For Cd2Ge2As3P (C2), the aim is to locate the share of As replaced by Bi at which the Poisson's ratio equals 0.2759 within 0.0040. The runs below were done with PET-OMat-S in UPET 0.3.1. For this question the available runs cover 0, 33.3, 66.7 and 100 % only.

At 100 %, the starting point, the calculation yields 0.3494. Too high at the extreme setting, so the next run moves inward. At 33.3 % the result is 0.2942. By a linear estimate from the last two runs, the target should lie near 11 %. Using the closest available setting, 0 %, gives 0.2778. The value is close enough to the target of 0.2759, which ends the search after three runs.